Target: a minimum direct gap of 0.559 eV, within 0.100 eV. Candidates: 14 films that contain germanium. Method: r2SCAN in the unnamed plane-wave code, one candidate at a time. Earlier calculations give the mean nearest-neighbour distance of every candidate. The values are listed below.

| candidate | crystal structure | film | mean nearest-neighbour distance (Å) |
|---|---|---|---|
| ZrGeO4(010) | Cmmm | 16.7 Å | 1.93 |
| Al2Ga2GeO8(001) | C2/m | 7.6 Å | 1.81 |
| HfGeO4(101) | I4_1/a | 13.2 Å | 1.82 |
| K2Ge2Pb2O7(10-10) | P-3 | 10.0 Å | 1.96 |
| LiGe2N3(110) | Cmc2_1 | 14.3 Å | 1.84 |
| Si2Ge3C(100) | Imm2 | 3.6 Å | 1.99 |
| Cu2GeSe2S(100) | Cmc2_1 | 17.3 Å | 2.29 |
| MgGeO3(10-11) | R-3 | 4.1 Å | 1.89 |
| MgSc2GeO6(010) | P2_1/c | 10.6 Å | 1.92 |
| Ge2SnO6(001) | C2/c | 10.6 Å | 1.79 |
| Ag2HgGeSe4(100) | I-42m | 14.7 Å | 2.45 |
| Ag2GeTeS2(010) | Imm2 | 5.9 Å | 2.35 |
| GeN2(001) | Pa-3 | 9.4 Å | 1.62 |
| LaTaSiGeO8(100) | I-4m2 | 10.4 Å | 1.77 |

The choice follows a trend seen in earlier results for films that contain germanium. When the mean nearest-neighbour distance is larger, the minimum direct gap is mostly smaller.

1. First candidate: Si2Ge3C(100). Result: 1.319 eV.
2. The result is above the target. Next is Cu2GeSe2S(100), whose mean nearest-neighbour distance is larger, at 2.29 Å. It gives 0.544 eV.

The search is complete. This is the crystal it was looking for.